### A survey of crystals of three elements in search of a wanted minimum direct gap

The question here is which of 13 crystals of three elements has a minimum direct gap of 1.10 eV, within 0.20 eV. The minimum direct gap is calculated with PBE+D3 in Quantum ESPRESSO, one candidate at a time. These calculations start from structures previously relaxed with PBEsol. Below we list the mean atomic mass of all candidates, which is already known.

```
candidate,mean atomic mass (u)
MgCd2Te3 (Imm2),105.3
Al2AsP (R3m),40.0
Cd2TeSe (Pmc2_1),107.8
Mg6Te5Se (Cm),71.9
BaCO3 (R3m),39.5
KNa2Cl3 (Immm),31.9
GaAlSb2 (P3m1),85.1
BaSeO3 (P2_1/m),52.9
Na2Be3S4 (P-6m2),22.4
AlAuO2 (P6_3/mmc),64.0
Al3Sb2As (P3m1),66.6
GeSnO4 (Cmmm),42.6
GaInN2 (R3m),53.1
```

For crystals of three elements, a higher mean atomic mass mostly goes with a smaller minimum direct gap, as earlier results show. We use this to choose among the candidates.

For KNa2Cl3, the first candidate, the result is 5.04 eV. The value lies above the target, so the next candidate should have a higher mean atomic mass. We choose MgCd2Te3 (105.3 u) and obtain 1.29 eV. It matches the target of 1.10 eV, and the search stops with this crystal.